# Screening crystals that contain sulfur by density

Which of these 11 crystals that contain sulfur has a density of 1.1 g/cm³, within 0.1 g/cm³? We find out by calculating one candidate after another with PBE in VASP. For each candidate we already have the mean atomic mass:

| candidate | structure | mean atomic mass (u) |
|---|---|---|
| Tl2Te2S | P6/mmm | 139 |
| Cd2S5 | P1 | 55 |
| ZnCd3Se3S | Pmm2 | 84 |
| Be3S5 | Pm-3m | 23 |
| Ga2SeS3 | C2/m | 52 |
| ZnS | rock salt | 49 |
| GaInSeS4 | P3m1 | 56 |
| Na2CdS2 | P-3m1 | 45 |
| In2S | P-3m1 | 87 |
| PbS | P1 | 120 |
| Li3S2 | P4/mmm | 17 |

In earlier results for crystals that contain sulfur, mean atomic mass and density mostly rise together: a higher mean atomic mass, a higher density. That tells us where to look. First candidate: Be3S5. Its density comes out at 2.8 g/cm³. Since that is too high, we pick a crystal with a lower mean atomic mass, namely Li3S2 at 17 u. It gives 1.1 g/cm³. That fits, so the search stops with this crystal after two runs.